We look for a crystal with a band gap of 5.48 eV, within 0.01 eV, among 9 crystals that contain bromine. Each candidate is calculated separately with HSE06, using VASP. The following table lists the candidates together with their known mean atomic mass.

| candidate | structure | mean atomic mass (u) |
|---|---|---|
| KBr | R3m | 59.50 |
| RbBr | R3m | 82.69 |
| KBr | zinc blende | 59.50 |
| RbBr | rock salt | 82.69 |
| CsBr | zinc blende | 106.41 |
| KBr | P6_3/mmc | 59.50 |
| RbBr | zinc blende | 82.69 |
| CsBr | rock salt | 106.41 |
| Li2BrF | P4/mmm | 28.20 |

The search is guided by a trend seen in earlier results for crystals that contain bromine, where a higher mean atomic mass mostly comes with a smaller band gap.

The first candidate is RbBr (R3m), and its band gap comes out as 5.15 eV. As the result falls short of the target, we turn to a crystal with a lower mean atomic mass, namely KBr (R3m) (59.50 u), which yields 5.47 eV. This is the crystal the search was looking for, so no further candidates need to be checked.